A search was undertaken among 10 crystals that contain magnesium for an effective electron mass of 0.13 mₑ, within 0.01 mₑ. Candidates are treated individually, with PBE in SIESTA. The candidates and their band gaps, as known from earlier calculations, are summarised below.

| candidate | band gap (eV) |
|---|---|
| Mg4Zr2SiSnN8 (P1) | 2.276 |
| Mg3Zn3Hg2Se4S4 (P1) | 1.222 |
| Mg2ZrSnO6 (Fm-3m) | 0.814 |
| Mg3HgSeS3 (Pm) | 1.493 |
| MgZnCd2O4 (Cm) | 0.609 |
| MgZnSnO4 (Imma) | 0.790 |
| Mg4SiSnO8 (P2/m) | 3.135 |
| MgSiSb2 (Pna2_1) | 0.830 |
| Mg4HfSiO8 (F-43m) | 3.976 |
| Mg3ZnSi2Ge2N8 (P1) | 2.916 |

For crystals that contain magnesium, a larger band gap has mostly been accompanied by a larger effective electron mass in earlier results. This relation is used to direct the search.

The first candidate is Mg3HgSeS3, whose effective electron mass comes out as 0.18 mₑ.

As the value is too high, the search moved to a smaller band gap, taking MgSiSb2 (0.830 eV). The outcome was 0.08 mₑ.

Joining the last two results by a straight line gives a band gap of about 1.161 eV for the target. Among those left, Mg3Zn3Hg2Se4S4 (1.222 eV) is nearest, and its result was 0.13 mₑ.

This crystal is therefore the one sought, and the search is concluded after three runs.